Aim: find the share of Al replaced by Ga at which the volume per atom of AlAgS2 (P3m1) reaches 18.72 Å³, within 0.03 Å³. Calculations with r2SCAN in the unnamed code answer this. The choice of setting is limited to 0, 33.3, 66.7 and 100 %.

First run at 0 %. Result: 18.35 Å³. Run 1 was at an end of the available range. The value was too low. The search continues on the one remaining side. Setting 66.7 % gives 18.71 Å³. This is within the tolerance. The search ends.